For SnSiO4 (Cmmm), the biaxial strain in the (010) plane is varied until the band gap reaches 1.964 eV within 0.040 eV. Each run is a PBEsol calculation in VASP. The data set covers -1.5, -0.75, 0, +0.75 and +1.5 % and no intermediate settings.

Starting at 0 % gives a value of 2.071 eV.

One run cannot show the direction, and this one came out too high. The next run, at +0.75 %, gives 1.887 eV.

No setting meets the tolerance. The target of 1.964 eV lies between the results for 0 % and +0.75 %, which are neighbouring settings, but neither is close enough. The closer one is +0.75 %, with 1.887 eV. A straight line between the two results reaches the target at about +0.44 %.